The question here is at which biaxial strain in the (11-20) plane the volume per atom of NbMo2CN2 (P-6m2) comes to 10.149 Å³, to within 0.010 Å³. Calculations with PBEsol in VASP are used to find it. Only the following settings can be computed: -1, -0.5, 0, +0.5 and +1 %.

We begin at 0 %, which gives 10.219 Å³. We know that stretching a crystal usually gives it more volume. With the current value too high, this points to -0.5 % as the next setting, and the run there gives 10.144 Å³.

That lies close enough to the target of 10.149 Å³, and the search is complete after two runs. To hit 10.149 Å³ exactly, interpolation between the runs suggests a setting of about -0.467 %.